Our task is to find the biaxial strain in the (010) plane at which ZnSiN2 (Pna2_1) has a mean nearest-neighbour distance of 1.810 Å, within 0.001 Å. Calculations with PET-MAD-S 1.6, run in UPET, will answer it. Only the settings -2, -1, 0, +1 and +2 % are open to calculation, and no values in between can be tried.

At 0 %, the starting point, the result is 1.812 Å. So far the value is too high. Physics gives a clear hint here: stretching a crystal usually moves its atoms apart. Following that hint, we move to -2 % and obtain 1.802 Å. The target is caught between -2 % and 0 %. A run at -1 %, in between, gives 1.807 Å. The search ends without a match. Of the two neighbouring settings -1 % and 0 %, whose results enclose 1.810 Å, 0 % comes closest with 1.812 Å, though still outside the tolerance. If we draw a straight line between the two results, it meets the target at about -0.4 %.